Finding the biaxial strain in the (0001) plane that gives NiRu3 (P-6m2) a chosen Fermi velocity

We want the biaxial strain in the (0001) plane at which NiRu3 (P-6m2) has a Fermi velocity of 3.88 ×10⁵ m/s, give or take 0.01 ×10⁵ m/s, and find it with PBE in Elk. The set of possible runs is fixed: 0, +1, +2 and +3 %.

Starting at +1 %, the result is 4.01 ×10⁵ m/s. That is too high, and a single run does not show which way to go, so a second run is made at +3 %. It gives 3.88 ×10⁵ m/s. That is close enough to the target of 3.88 ×10⁵ m/s, and the search stops after two runs.